### Identification of a crystal of prescribed effective hole mass among crystals of three elements

Among 15 crystals of three elements, the one with an effective hole mass of 0.712 mₑ, within 0.040 mₑ, was sought. The effective hole mass was calculated for one candidate at a time with HSE06 in VASP.

Values of the band gap, obtained in earlier calculations, are available for all candidates and are listed below.

| candidate | structure | band gap (eV) |
|---|---|---|
| Al3As2P | I-4m2 | 2.13 |
| MgHgS2 | I-42d | 2.29 |
| TiIrSb | half-Heusler | 1.74 |
| Al3GaP4 | Amm2 | 2.29 |
| Ca2GeO4 | I4/mmm | 5.10 |
| NaInSe2 | I-42d | 2.43 |
| LuGaO3 | cubic perovskite | 4.59 |
| Sr2TiO4 | I4/mmm | 3.54 |
| ScBN2 | R3m | 3.69 |
| CsNa2Sb | Heusler | 1.25 |
| TiNiGe | half-Heusler | 0.86 |
| Mg3CdSe4 | P-43m | 2.99 |
| MgHgTe2 | I-42d | 1.57 |
| CsPbBr3 | cubic perovskite | 2.31 |
| Ca2HfO4 | I4/mmm | 5.11 |

In the search, use was made of the tendency, seen in earlier results for crystals of three elements, of a larger band gap to go mostly with a larger effective hole mass.

1. The search was begun with Mg3CdSe4, for which 0.468 mₑ was obtained.
2. Too low a result led to the choice of a crystal with a larger band gap, namely ScBN2 (3.69 eV), which yielded 0.689 mₑ.

With this, the sought crystal was found after two runs in total.